### Target maximum zone-centre phonon frequency without LO shift of BPO4 (I-4) and the corresponding pressure

The question is at which pressure the maximum zone-centre phonon frequency without LO shift of BPO4 (I-4) comes to 1094.63 cm⁻¹, within 0.50 cm⁻¹. It was answered by calculations with PBEsol using VASP 6.6.1. Calculations can be performed only at the following settings: 0, 1.5, 3 and 4.5 GPa.

A first run was made at 0 GPa and gave 1098.38 cm⁻¹. Since the first run, at the outermost setting, gave too high a value, only one direction was left open. Accordingly, 1.5 GPa was examined next, and 1094.58 cm⁻¹ was obtained. The value agrees with the target of 1094.63 cm⁻¹ within the tolerance, and the search was therefore stopped after two runs.